Searching among crystals of space group Cmm2 that contain oxygen for a given density

We look among 11 crystals of space group Cmm2 that contain oxygen for one with a density of 6.5 g/cm³, within 0.1 g/cm³. The candidates are calculated one after the other with LDA, using GPAW 26.7.0.

For each candidate we already know the mean atomic mass, as listed below.

| candidate | mean atomic mass (u) |
|---|---|
| ZrGeSn2O8 | 44 |
| HfSiGe2O8 | 40 |
| ZrSiGe2O8 | 33 |
| SiGe2SnO8 | 35 |
| WSiGe2O8 | 40 |
| TiGeSn2O8 | 40 |
| HfGe2SnO8 | 48 |
| SiGeSn2O8 | 39 |
| Zr2GeSnO8 | 42 |
| Hf2GeSnO8 | 56 |
| HfGeSn2O8 | 51 |

Earlier results for crystals of space group Cmm2 that contain oxygen show that those with a higher mean atomic mass mostly have a higher density. This guides the choice of the next candidate.

The first candidate is WSiGe2O8, whose density comes out as 7.1 g/cm³. The result is above the target. We therefore move to a lower mean atomic mass and take SiGe2SnO8 (35 u), which gives 6.2 g/cm³. Assuming a straight line through the last two results gives an estimated mean atomic mass of 37 u. Of the candidates still open, SiGeSn2O8, with 39 u, is closest. It gives 6.4 g/cm³. The result fits the target, so this is the crystal in question. In all, three runs were made.